**A chosen volume per atom sought among crystals of four elements**

Target: a volume per atom of 29.3 Å³ within 0.6 Å³, among 13 crystals of four elements. Each candidate is calculated in turn with PBE+U in VASP.

The candidates with their known mean atomic mass:

```
candidate	structure	mean atomic mass (u)
CsMnTlO3	Cmcm	73.37
BaLi4Eu2Pb8	C2/m	141.77
Ti2V2Tl2O11	C2/m	46.02
Mn4FeNiO8	P1	33.02
RbMnHgF6	Imma	50.55
VZnNi4O8	F-43m	34.22
NaCoPbO4	Cmcm	50.45
Sr3FeGe5O14	C2	39.38
NaZrMnF7	Cmcm	30.21
Rb4VSbO5	Cm	54.05
SrNiBO4	Ccc2	31.59
Ba2VSbO6	I4/mmm	54.34
LaEuGa7Ni	P4mm	83.76
```

Previous results for crystals of four elements mostly pair a higher mean atomic mass with a larger volume per atom, and candidates are chosen accordingly.

The first candidate, NaZrMnF7, gives 15.0 Å³.

Since the result falls short, the next pick has a higher mean atomic mass: LaEuGa7Ni at 83.76 u, yielding 20.0 Å³.

Below the target, so a higher mean atomic mass is tried next. BaLi4Eu2Pb8, at 141.77 u, gives 29.6 Å³.

Close enough to 29.3 Å³, so this is the crystal sought.